## Search among crystals that contain aluminium for a target transverse speed of sound

Search over 14 crystals that contain aluminium for a transverse speed of sound of 4.79 km/s, within 0.10 km/s. Method: r2SCAN. Program: VASP. One candidate per run.

The mean atomic mass of each candidate is already known:

| candidate | mean atomic mass (u) |
|---|---|
| YAl3 (Cu3Au type) | 42.5 |
| Al2InNi3 (P-3m1) | 57.5 |
| VAl3 (I4/mmm) | 33.0 |
| AlGa5As6 (P3m1) | 68.8 |
| AlGa2N3 (Immm) | 34.7 |
| AlCdCuHgSe4 (I-4) | 89.9 |
| AlAgHg2Te4 (I-42m) | 130.8 |
| AlIn2N3 (P-3m1) | 49.8 |
| AlInAs2 (I-42d) | 72.9 |
| Al3GaFe2 (C2) | 43.7 |
| Al2SbAs (P-4m2) | 62.7 |
| Ti3AlC (Pm-3m) | 36.5 |
| AlIn4As5 (I-4m2) | 86.1 |
| Al2InBiAs2 (P3m1) | 87.9 |

For crystals that contain aluminium, earlier results indicate that the transverse speed of sound is mostly lower where the mean atomic mass is higher. The search uses this to decide which candidate to try.

The search starts with Al2SbAs. The result is 3.08 km/s. This is too low. The next candidate is VAl3, whose mean atomic mass is lower, at 33.0 u. It gives 5.41 km/s. A straight line through the last two results puts the target at a mean atomic mass of about 40.9 u. Of the candidates left, YAl3 comes nearest, with 42.5 u. It gives 4.32 km/s. Linear estimate: a mean atomic mass of about 38.4 u. Nearest remaining candidate: Ti3AlC, with 36.5 u. Result: 5.05 km/s. Status: no match. Expected mean atomic mass range: 36.5 u to 42.5 u, from the results so far and the search rule. Untried candidates in this range: none. Closest result: Ti3AlC, with 5.05 km/s.